**Finding the strain along [001] under uniaxial stress that gives SiPb2Se4 (P2_1/c) a target minimum direct gap**

At what strain along [001] under uniaxial stress does the minimum direct gap of SiPb2Se4 (P2_1/c) come to 2.104 eV, within 0.004 eV? To find out, we ran r2SCAN calculations in VASP at several settings. The calculations can only be carried out at 0, +1, +2 and +3 %, so the answer has to come from among these settings.

A first run at 0 % comes out at 2.139 eV. The first run used the setting at the very end of the range, and its result came out too high. That leaves only the settings on one side of it, so the next run used +1 %, which gave 2.104 eV. This meets the tolerance, and the search is finished.